Screening crystals of space group R-3m that contain carbon for a target density

I was looking for one among 14 crystals of space group R-3m that contain carbon with a density of 5.746 g/cm³, to within 0.400 g/cm³. Each candidate was calculated in turn in GPAW using PBEsol.

Here is the mean atomic mass for each candidate, which was known beforehand.

| candidate | mean atomic mass (u) |
|---|---|
| Hf2CN | 95.7 |
| Zr2HC | 48.9 |
| TiSnC2 | 47.6 |
| MgB12C2 | 11.9 |
| Hf2HC | 92.5 |
| Na6CS | 22.8 |
| HfTiC2 | 62.6 |
| Ti2HC | 27.2 |
| ScTaC2 | 62.5 |
| Ta3VC4 | 80.2 |
| Hf2Ta3C5 | 96.0 |
| ZrTiC2 | 40.8 |
| ZnB12C2 | 14.6 |
| YNbC2 | 51.5 |

Among crystals of space group R-3m that contain carbon, earlier results showed mean atomic mass and density mostly rising together: a higher mean atomic mass usually meant a higher density. This guided the choice.

I started with Na6CS, which gave 1.951 g/cm³. The result fell short, so the next pick was Zr2HC, which has a higher mean atomic mass (48.9 u). That gave 6.542 g/cm³. Joining the last two results with a straight line gave about 44.4 u for the mean atomic mass needed. I picked TiSnC2 (47.6 u), the nearest one left, and got 6.842 g/cm³. The step to TiSnC2 led away from the target, against expectation, so the mean atomic mass did not tell the whole story. The search continued. Since the value was too high, I went for ZrTiC2, with a lower mean atomic mass of 40.8 u. It came out at 5.985 g/cm³. Since that was close enough to 5.746 g/cm³, this crystal was the one sought.